Task: find the biaxial strain in the (001) plane at which CaTiO3 (cubic perovskite) has a minimum direct gap of 2.802 eV ± 0.003 eV, using r2SCAN in the unnamed plane-wave code. Runs can be done only at -1, 0, +1 and +2 %.

The first run, at 0 %, gives 2.794 eV. The value is too low, and with only one run the direction is open, so a second run is made at +1 %. Result: 2.745 eV. Since the step went the wrong way, -1 % on the other side is next. It gives 2.802 eV. Done: -1 % gives 2.802 eV, within the tolerance.